## Which crystal fits? A target minimum direct gap among films that contain carbon

Which of 9 films that contain carbon has a minimum direct gap of 5.222 eV, within 0.100 eV? We calculate the minimum direct gap for one candidate at a time. Each run uses r2SCAN in VASP 6.6.1.

The table below lists the mean nearest-neighbour distance of each candidate from earlier calculations.

| candidate | crystal structure | film | mean nearest-neighbour distance (Å) |
|---|---|---|---|
| CaCN2(11-20) | R-3m | 3.7 Å | 1.494 |
| NaCNO(11-20) | R3m | 6.9 Å | 1.481 |
| Si2GeC5(010) | Cm | 6.0 Å | 1.628 |
| NbSiC2(11-20) | R3m | 6.4 Å | 1.886 |
| TaSiC2(11-20) | R3m | 6.4 Å | 1.884 |
| KSeCN(010) | Pbcm | 13.4 Å | 1.760 |
| SiC(100) | C2/m | 19.9 Å | 1.740 |
| Si3Ge2C(11-20) | P3m1 | 3.6 Å | 2.066 |
| K2PtC2(11-20) | P-3m1 | 5.1 Å | 2.007 |

Earlier data on films that contain carbon help here. In these, the minimum direct gap is mostly smaller where the mean nearest-neighbour distance is larger. This tells us which candidate to try.

NbSiC2(11-20) is calculated first. Its minimum direct gap is 0.356 eV. Too low. We move to a smaller mean nearest-neighbour distance and choose NaCNO(11-20) (1.481 Å). The result is 5.262 eV. This is the crystal we were looking for. The search stops here.